**Dependence of the mean nearest-neighbour distance of Mg4VN4 (P-43m) on the biaxial strain in the (001) plane and search for a target value**

Calculations with PBEsol, performed in Quantum ESPRESSO 7.5, are used to find the biaxial strain in the (001) plane that brings the mean nearest-neighbour distance of Mg4VN4 (P-43m) to 2.0307 Å within 0.0020 Å. Runs can be carried out at -2.4, -1.2, 0, +1.2 and +2.4 % and at no other settings.

Starting at +2.4 %, the calculation yields 2.0657 Å. Because stretching a crystal usually moves its atoms apart, and the current value is too high, the search was moved to +1.2 %. There, 2.0538 Å was obtained. The straight line through the two latest values crosses the target at roughly -1.1 %. Accordingly, -1.2 % is chosen as the nearest available setting, and 2.0308 Å is obtained. The target value, 2.0307 Å, is thus reached within the tolerance, and the search was stopped.